I searched 17 crystals of space group Cmcm for one with a volume per atom of 12.15 Å³, allowing 0.30 Å³ either way. The volume per atom of each candidate came from a separate PBE+U calculation in VASP 6.6.1. Before starting, we already had the mean atomic mass for all candidates, given in the following table.

| candidate | mean atomic mass (u) |
|---|---|
| Mg2VBiO6 | 40 |
| EuRu2BP | 79 |
| GaTlNi2O5 | 52 |
| Mn2SnO5 | 39 |
| La3Co2O7 | 54 |
| VMnCd2O6 | 43 |
| CrAg4O4 | 61 |
| Li2VOF4 | 20 |
| MnWO3F2 | 46 |
| Cs2VO3 | 61 |
| BaGdCuTe3 | 123 |
| NaVFeO4 | 28 |
| BaVSi2O7 | 32 |
| CoAuPO4 | 50 |
| Gd3Al2Pt4Ge2 | 132 |
| MnCrAgO4 | 40 |
| SrCa2Cr2O7 | 32 |

A helpful pattern from earlier work on crystals of space group Cmcm is that those with a higher mean atomic mass mostly have a larger volume per atom. We can use that to decide which candidate to try.

For the first run I took BaGdCuTe3, and the result is 32.18 Å³. That is too high, so the next candidate should have a lower mean atomic mass: Li2VOF4, with a mean atomic mass of 20 u. It gives 11.95 Å³. This crystal is the answer, since its result is within the tolerance of the target.